Among 8 crystals of space group Cm, the search looks for one with an effective electron mass of 0.51 mₑ, within 0.02 mₑ. Each candidate is calculated separately with WC in SIESTA 5.4.2.

The following table lists the band gap for each candidate, taken from earlier calculations.

| candidate | band gap (eV) |
|---|---|
| MgCd2HgTe4 | 0.757 |
| Al6SbAs5 | 1.042 |
| Al2SiGeO7 | 3.443 |
| MgZn2Al3Sb3Te3 | 1.397 |
| Nb2O5 | 2.437 |
| BaSrTi2O6 | 1.970 |
| MgZnGeO4 | 1.403 |
| Ga4As3F3 | 0.666 |

In crystals of space group Cm, the effective electron mass is mostly larger when the band gap is larger, as earlier results show. The search uses this trend to pick candidates. The first candidate is MgZn2Al3Sb3Te3, with an effective electron mass of 0.09 mₑ. The result is too low, so the next candidate has a larger band gap: MgZnGeO4, with 1.403 eV. It gives 0.28 mₑ. To raise the result, the search moves to a larger band gap, choosing BaSrTi2O6 (1.970 eV). Its result is 0.68 mₑ. The search ends without a match. Based on the results so far and the rule that guided the search, the wanted crystal should have a band gap between 1.403 eV and 1.970 eV, but none of the untried candidates falls in this range. The closest result came from BaSrTi2O6, with 0.68 mₑ.